We search 10 crystals that contain gallium for a shear modulus of 31.75 GPa. The tolerance is 3.00 GPa. Candidates are calculated one after the other with PET-OMAD-S in UPET 0.3.1. Earlier calculations give the mean nearest-neighbour distance of each candidate:

| candidate | structure | mean nearest-neighbour distance (Å) |
|---|---|---|
| TiGa2Ag | P4/mmm | 2.7758 |
| YSc2GaN4 | I4/mmm | 2.1709 |
| Sc4GaN5 | C2/m | 2.1955 |
| Ga3In3Sb2AsP3 | Cm | 2.4816 |
| Al2Ga2P3N | Cm | 2.1141 |
| Sc2GaN3 | P-3m1 | 2.1837 |
| Al2Ga6Sb2AsP5 | Pm | 2.3946 |
| Ga3Sb2P | Imm2 | 2.4561 |
| Al2Ga4As3P3 | C2 | 2.3848 |
| Hf4ZnGa6Ag | C2/m | 2.7093 |

In earlier results for crystals that contain gallium, a lower shear modulus mostly comes with a larger mean nearest-neighbour distance. Candidates are chosen with this in mind. A first calculation, for Ga3In3Sb2AsP3, gives 28.31 GPa. Since the value is too low, we try Ga3Sb2P. Its mean nearest-neighbour distance of 2.4561 Å is smaller. The result is 32.18 GPa. The tolerance is met. The search is complete after two runs.